Looking for the biaxial strain in the (0001) plane that gives Zn3TeS2 (P3m1) a mean nearest-neighbour distance of 2.3239 Å (within 0.0010 Å). Using LDA in SIESTA. Settings are limited to -2, -1, 0, +1 and +2 %. Other values cannot be run.

First run at 0 %: 2.3349 Å.
So far the value is too high. We know that stretching a crystal usually moves its atoms apart. That points to −2 %, which gives 2.3237 Å.
The result is within the tolerance. The search is finished after two runs.